Finding the share of Ga replaced by In that gives GaP (zinc blende) a chosen effective hole mass

We want to find the share of Ga replaced by In at which GaP (zinc blende) has an effective hole mass of 0.150 mₑ, give or take 0.005 mₑ. To get there we run PBEsol calculations in VASP. Keep in mind that runs are possible only at 0, 25, 50, 75 and 100 %, and at no other setting.

At 25 %, our first calculation comes out at 0.198 mₑ. That is too high, and from one run we can't tell which way to go. So we try 50 % as well, which gives 0.161 mₑ. The direction was right, the step was too small. So we continue to 75 % and get 0.147 mₑ. Close enough, so no further runs are needed.